### A target formation energy among crystals of space group P4/mmm that contain gallium

The search covers 10 crystals of space group P4/mmm that contain gallium and seeks a formation energy of -0.263 eV/atom, within 0.030 eV/atom. Each step is one MACE-MPA-0 calculation in MACE 0.3.16.

Each candidate's mean nearest-neighbour distance, as found in earlier calculations, is given in the table.

| candidate | mean nearest-neighbour distance (Å) |
|---|---|
| ScGa5Co | 2.576 |
| La2GaCu | 3.193 |
| GaInSb2 | 2.980 |
| ZrZn2Ga | 2.849 |
| HfGa5Co | 2.561 |
| Sc2GaInN4 | 2.150 |
| MnGa | 2.659 |
| La2AlGaO6 | 2.070 |
| LuGa5Co | 2.603 |
| ScNbGa2 | 2.876 |

In earlier results for crystals of space group P4/mmm that contain gallium, mean nearest-neighbour distances and formation energies mostly rise together. A larger mean nearest-neighbour distance thus suggests a higher formation energy.

Starting with GaInSb2, the calculation gives 0.045 eV/atom.

The value exceeds the target, so the choice moves to a smaller mean nearest-neighbour distance. ZrZn2Ga (2.849 Å) gives -0.432 eV/atom.

By a straight line through the last two points, the target lies near a mean nearest-neighbour distance of 2.895 Å. ScNbGa2, with 2.876 Å, comes closest and gives -0.418 eV/atom.

After three runs, the search ends without a match. The results so far and the rule that guided the search put the wanted mean nearest-neighbour distance between 2.876 Å and 2.980 Å, but no untried candidate falls in that range. The closest result was that of ScNbGa2, at -0.418 eV/atom.